Setting the band gap of CaF2 (Pnma) by variation of thickness of a film with (010) faces

The aim was to find the thickness of a film with (010) faces at which the band gap of CaF2 (Pnma) reached 6.66 eV, within 0.03 eV. This was determined by calculations with PBEsol in the unnamed code. Runs were possible only at the following settings: 3.6, 5.3, 7.1 and 8.9 Å.

The search began at 8.9 Å, where the result was 6.60 eV. Because the opening run sat at an extreme of the range and its result fell short of the target, the search continued from the one side left open. Setting 7.1 Å was tried next and yielded 6.68 eV. The value was within the tolerance, so the search concluded after two runs.